### Screening crystals that contain fluorine by formation energy

Target: a formation energy of −1.298 eV/atom, within 0.090 eV/atom. The candidates are 15 crystals that contain fluorine. Their formation energy is calculated one by one with rVV10 in the unnamed code.

For each candidate, the volume per atom is known from previous calculations. The table collects these values.

```
candidate         structure  volume per atom (Å³)
CsLiZnF4             P4/mmm                16.436
AgF2                   Pbca                14.234
H2C8SNF3                P-1                11.679
Ge2SnPbF8                P1                16.058
SnH22C16Br6N2F2         P-1                12.283
C5F4                 P2_1/c                11.988
Sn4NClF4                 Cm                21.988
H2SeC10O2F4             P-1                11.740
ScZr2NbF6              Amm2                15.682
SnAs2H22C16Br6F2        P-1                13.526
Pb4NClF4                 Cm                22.349
ZnH10C10N2F4         P2_1/c                 9.585
PH2SeC8F3               P-1                12.687
PTeH2C8F3               P-1                13.364
CaCdPF               P4/nmm                18.803
```

The candidates are crystals that contain fluorine. For such crystals that contain fluorine, earlier results link a larger volume per atom with a lower formation energy in most cases. The choice relies on this link.

PTeH2C8F3 is calculated first. Its formation energy is −0.277 eV/atom.

The result is too high. Next comes CaCdPF, with a larger volume per atom of 18.803 Å³. Its value is −1.810 eV/atom.

A straight line through the last two results puts the target at a volume per atom of about 16.986 Å³. Of the remaining candidates, CsLiZnF4 comes nearest, at 16.436 Å³. It gives −2.623 eV/atom.

For CsLiZnF4, the value went the wrong way. The rule of thumb failed here. The volume per atom alone does not decide. The search continues. The next candidate, SnAs2H22C16Br6F2, has a smaller volume per atom of 13.526 Å³ and gives −0.300 eV/atom.

The last two results suggest, on a straight line, a volume per atom of about 14.776 Å³. The nearest candidate still open is AgF2 (14.234 Å³). Its result is −1.251 eV/atom.

This crystal is the one sought. The search ends.